At which share of Al replaced by Ga does the lattice parameter b of LiAlS2 (P-4m2) come to 5.511 Å, within 0.001 Å? PBE+D3(BJ) calculations in VASP 6.6.1 were used to find out. Runs were possible only at 0, 33.3, 66.7 and 100 %.

At 100 %, the initial run yielded 5.502 Å. Since the first run was already at the limit of the range and gave too low a value, the remaining settings all lay in one direction. 66.7 % was selected next. Result: 5.506 Å.

A straight-line estimate through the last two results gave roughly 25 %. Rounded to the nearest available setting, 33.3 %, this yielded 5.511 Å. The tolerance was met, and the search ended here.